Which of 10 gold-doped crystals has a substitution energy of 0.706 eV, to within 0.050 eV? The substitution energy is calculated with SevenNet-0 in SevenNet, one candidate at a time. The distance to the site's neighbours of every candidate is already known from earlier calculations. The values are these.

| candidate | crystal structure | defect | mean distance to neighbours (Å) |
|---|---|---|---|
| CaMg3H8 | Immm | Au-doped, cell of 24 atoms | 1.7070 |
| MnPt3 | Cu3Au type | Au-doped, cell of 32 atoms | 2.8299 |
| Al2NiRu | Heusler | Au-doped, cell of 32 atoms | 2.6580 |
| Co4NiSi10 | C2/m | Au-doped, cell of 30 atoms | 2.5782 |
| ZnGa2O4 | spinel | Au-doped, cell of 28 atoms | 2.1655 |
| FeNi3 | Cu3Au type | Au-doped, cell of 32 atoms | 2.5864 |
| PdSe | NiAs type | Au-doped, cell of 36 atoms | 2.7763 |
| Al | I4/mmm | Au-doped, cell of 36 atoms | 2.8618 |
| TaRu3 | Cu3Au type | Au-doped, cell of 32 atoms | 2.8131 |
| PtSi | Pnma | Au-doped, cell of 32 atoms | 2.7873 |

Earlier results suggest a rule for gold-doped crystals. Those with a larger distance to the site's neighbours mostly show a lower substitution energy, and the next candidate is picked accordingly.

The search starts with Au-doped PtSi, whose substitution energy comes out at 1.554 eV. That is too high, so next comes a crystal with a larger distance to the site's neighbours: Au-doped Al, at 2.8618 Å. It gives −0.647 eV. Linear estimate from the last two results: a distance to the site's neighbours of about 2.8160 Å. The closest remaining candidate is Au-doped TaRu3, at 2.8131 Å. It gives 0.689 eV. The crystal matches the target of 0.706 eV, so no further crystals need checking.